Screening crystals of space group P3m1 that contain carbon for a target bulk modulus

The question was which of 14 crystals of space group P3m1 that contain carbon had a bulk modulus of 204.15 GPa, within 7.00 GPa. The bulk modulus was calculated for one candidate at a time with SevenNet-l3i5 in SevenNet.

The formation energy of each candidate, known from earlier calculations, was as follows.

| candidate | formation energy (eV/atom) |
|---|---|
| Si5GeSnC5 | 0.14 |
| CrWCN | −0.19 |
| VWCN | −0.49 |
| Ta2WCN2 | −0.59 |
| NbWC | −0.25 |
| NbWSi3C5 | 0.02 |
| TiNb2CN2 | −1.02 |
| Ti2TaMoCN3 | −0.89 |
| Ti3Mo3Si2C4 | −0.54 |
| TaNbSi3C5 | −0.08 |
| TiAl2Mo3C2 | −0.37 |
| GeSnPbC | 0.71 |
| HfTiCN | −1.23 |
| Ti3Nb3Si2C4 | −0.74 |

For crystals of space group P3m1 that contain carbon, earlier results indicated that the bulk modulus was mostly lower where the formation energy was higher. This rule guided the search.

The first candidate was Si5GeSnC5, whose bulk modulus came out as 162.58 GPa.

A candidate with a lower formation energy was needed because the result was too low. TaNbSi3C5, with −0.08 eV/atom, gave 192.75 GPa.

The straight line through the last two points reached the target at a formation energy near −0.16 eV/atom. The next candidate was therefore CrWCN, whose formation energy is −0.19 eV/atom. It gave 384.76 GPa.

The search stopped at this point. Its guiding rule, applied to the results obtained so far, pointed to a formation energy between −0.19 eV/atom and −0.08 eV/atom. No untried candidate had a formation energy in that interval. The nearest value found was 192.75 GPa, for TaNbSi3C5.